Picking a crystal with a given density from crystals of space group P6/mmm

This search goes through 11 crystals of space group P6/mmm to find one with a density of 2.280 g/cm³, within 0.200 g/cm³. The density is calculated for one candidate at a time, using SevenNet-l3i5 in SevenNet.

The table below gives the mean atomic mass of each candidate, which is known beforehand.

```
candidate  mean atomic mass (u)
FeNiSn2                      88
CaCu5                        60
MgCu2                        50
TaAl2                        78
FeGe                         64
LaPt5                       186
MgGa6Co6                     61
YCo3NiB                      56
MgCo6Si6                     42
YRh5                        101
LiC6                         11
```

For crystals of space group P6/mmm, earlier results suggest that the mean atomic mass and the density tend to rise together: a higher mean atomic mass mostly means a higher density. That guides which candidate to try. Our first calculation is for TaAl2. The result is 8.072 g/cm³. That is too high. The next candidate, MgCo6Si6, has a lower mean atomic mass (42 u) and gives 5.828 g/cm³. The result is above the target, so we move to a lower mean atomic mass and try LiC6, at 11 u. It gives 2.182 g/cm³. So this crystal matches within the tolerance, and the search stops here.